The question here is what biaxial strain in the (0001) plane brings the band gap of Mg2ZnO3 (P-3m1) to 2.85 eV, within 0.02 eV. Runs with LDA in CP2K 2026.2 are used to find it. The data set contains runs for -2.4, -1.2, 0, +1.2 and +2.4 %, and for no other settings.

The search starts at 0 %, where the result is 2.96 eV.

Since the value is too high and the direction is not yet known, a second run is made at -2.4 %. The result is 3.13 eV.

A linear estimate from the last two runs gives about +1.6 %. The next run is therefore at +1.2 %, the nearest available setting, and the result is 2.86 eV.

Since this falls within the tolerance, the search is complete.